I sought the biaxial strain in the (11-20) plane at which the mean nearest-neighbour distance of Si4GeSn5 (R3m) comes to 2.5726 Å with a tolerance of 0.0020 Å, running PBEsol calculations in the unnamed code at several settings. The available data are limited to the settings -2, -1, 0, +1 and +2 %.

A first calculation at 0 % yields 2.5503 Å.

It is known that stretching a crystal usually moves its atoms apart. With the current value too low, this points me towards +1 %, where the result is 2.5608 Å.

A linear estimate from the last two results places the target near +2.1 %. I therefore ran at +2 %, the closest setting available, which gives 2.5713 Å.

That is close enough to 2.5726 Å, and the search is complete.